## Which of the films that contain sulfur has the wanted surface energy

Here, 10 films that contain sulfur are candidates, and the task is to find one whose surface energy is 0.55 J/m², within 0.02 J/m². Surface energy is calculated for each in turn with WC in SIESTA. Values of the mean nearest-neighbour distance from earlier calculations are collected below for all candidates.

| candidate | crystal structure | film | mean nearest-neighbour distance (Å) |
|---|---|---|---|
| Mg2Zn2SeS3(11-20) | P3m1 | 9.8 Å | 2.37 |
| LuS(110) | rock salt | 11.3 Å | 2.62 |
| Zn2TeS(11-20) | R3m | 6.1 Å | 2.39 |
| ZnS(10-10) | wurtzite | 9.8 Å | 2.29 |
| PbS(001) | rock salt | 18.0 Å | 2.83 |
| KAuS(100) | Cmcm | 6.3 Å | 2.60 |
| Ge4SnTe4S(11-20) | R3m | 4.2 Å | 2.71 |
| SnS(110) | Pnma | 7.5 Å | 2.65 |
| CdS(10-10) | P6_3mc | 7.3 Å | 2.46 |
| PdS2(010) | Pbca | 8.4 Å | 2.16 |

Guiding the choice here is a trend from earlier results for films that contain sulfur, in which a larger mean nearest-neighbour distance mostly comes with a lower surface energy. Starting with PbS(001), the surface energy comes out as 0.30 J/m². Since the result is too low, SnS(110) is chosen for its smaller mean nearest-neighbour distance (2.65 Å). It gives 0.43 J/m². The last two results, joined by a straight line, suggest a mean nearest-neighbour distance near 2.48 Å. Next is CdS(10-10) (2.46 Å), the closest remaining, with 0.48 J/m². A straight line through the last two results puts the target at a mean nearest-neighbour distance of about 2.19 Å. Of those left, PdS2(010) comes nearest (2.16 Å), and it gives 0.70 J/m². From a linear estimate through the last two results, the target lies near a mean nearest-neighbour distance of 2.36 Å. The closest remaining candidate is Mg2Zn2SeS3(11-20), at 2.37 Å, giving 0.57 J/m². This matches the target of 0.55 J/m² within the tolerance, and after five runs the crystal sought has been found.